Searching among sheets that contain gallium for a chosen ionisation energy

Among 10 sheets that contain gallium, is there one whose ionisation energy comes to 5.27 eV, within 0.04 eV? The ionisation energy of each candidate is worked out in turn, using HSE06@PBE in GPAW. The structures used here come from an earlier relaxation with r2SCAN+D3(BJ), a different method from the one used for the values.

Earlier calculations already give the band gap of each candidate, as the table below shows.

| candidate | form | band gap (eV) |
|---|---|---|
| Ga5InTe6 | 2 layers | 1.87 |
| Ga2SeS | single layer | 3.11 |
| GaS | 4 layers | 2.51 |
| Ga2In4TeSe5 | single layer | 1.83 |
| AlGaTe2 | 2 layers | 1.98 |
| Ga3In3Se4S2 | single layer | 2.42 |
| GaTeCl | single layer | 3.19 |
| GaIn2Se3 | 2 layers | 1.88 |
| GaSe | 4 layers | 1.98 |
| GaIn3Te4 | single layer | 2.01 |

Among sheets that contain gallium, a larger band gap has usually gone hand in hand with a higher ionisation energy. That pattern steers the search.

First up is GaIn3Te4: its ionisation energy comes out at 5.74 eV. Since the value is above the target, a crystal with a smaller band gap comes next. Ga5InTe6, whose band gap is 1.87 eV, yields 5.25 eV. With 5.25 eV, Ga5InTe6 hits the target of 5.27 eV, after two runs in total.